Among 12 crystals that contain tin, we look for a crystal whose bulk modulus equals 201.93 GPa within 6.00 GPa. Each candidate is calculated in turn with HSE06 in the unnamed plane-wave code. The table below lists the formation energy of each candidate from earlier calculations.

```
candidate              formation energy (eV/atom)
NiAuSnSb (P3m1)                            −0.214
MgSn3C4N8 (R-3m)                            0.105
V6SnPb (Pm-3)                              −0.005
Y3Mg2Sn (P-3m1)                            −0.415
ZnSnO3 (R3c)                               −1.585
Si2Ge3SnN8 (Pm)                            −0.326
NiCuPd4Sn2 (Pmmm)                          −0.489
InCuSn (half-Heusler)                      −0.023
CdSnO3 (R3c)                               −1.435
Zn2Sn (antifluorite)                        0.127
ZnCdSn2O6 (R3)                             −1.496
CuAu2Sn3 (R-3c)                            −0.095
```

We rely on earlier results for crystals that contain tin, in which a higher formation energy mostly accompanies a lower bulk modulus, to select among the candidates.

Starting with Y3Mg2Sn, we find a bulk modulus of 52.03 GPa. The value falls short of the target, and we choose ZnSnO3, whose formation energy is lower at −1.585 eV/atom. It gives 195.94 GPa. This crystal therefore matches the target of 201.93 GPa, and the search stops after two runs.